## The pressure that gives CaCN2 (R-3m) a chosen lattice parameter a

The task is to find a pressure for CaCN2 (R-3m). At that pressure, the lattice parameter a should be 3.6404 Å, within 0.0090 Å. Calculations with PET-OMat-S in UPET 0.3.1 answer this. The settings at which a calculation may be performed are restricted to 0, 2, 4, 6 and 8 GPa.

A first calculation at 2 GPa gives 3.6817 Å.

So far the result was too high. It is known that pressure usually shortens the lattice parameters. That pointed to 4 GPa as the next setting. The run gave 3.6359 Å. This result is within the tolerance. In total the search used two runs.